It is asked at which biaxial strain in the (0001) plane the volume per atom of WMoSe4 (P-6m2) reaches 19.495 Å³, within 0.050 Å³. The question is answered by calculations with PBE+D3(BJ) in VASP. The settings open to calculation are restricted to -1, 0, +1 and +2 %.

The starting point is 0 %, for which 19.805 Å³ is found. The value obtained so far is too high. Since stretching a crystal usually gives it more volume, the next run is made at -1 %, which gives 19.491 Å³. The tolerance is thereby met, and no further runs are needed. The setting at which exactly 19.495 Å³ would be reached is estimated by interpolation between the runs as about -0.99 %.